### The share of P replaced by Sb at which Nb2Cd3P4 (P-43m) attains a prescribed density of states near the Fermi level

Calculations with PBEsol in GPAW are used to find the share of P replaced by Sb at which the density of states near the Fermi level of Nb2Cd3P4 (P-43m) matches 0.571 states/eV per atom, with a tolerance of 0.002 states/eV per atom. Runs were possible at 0, 25, 50, 75 and 100 % only, and the discussion below is confined to these settings.

Beginning at 75 %, the first run returns 0.625 states/eV per atom. The result is too high. Since one run alone does not indicate the direction in which to proceed, a further calculation follows at 50 %, which yields 0.603 states/eV per atom.

A straight line through the last two results reaches the target at about 14 %. The nearest available setting is 25 %, which gives 0.575 states/eV per atom. The last step moved the value in the right direction but not far enough. The next calculation is therefore made further on, at 0 %, and gives 0.570 states/eV per atom. With this result, the target of 0.571 states/eV per atom is met within the tolerance, and the search concludes after four runs.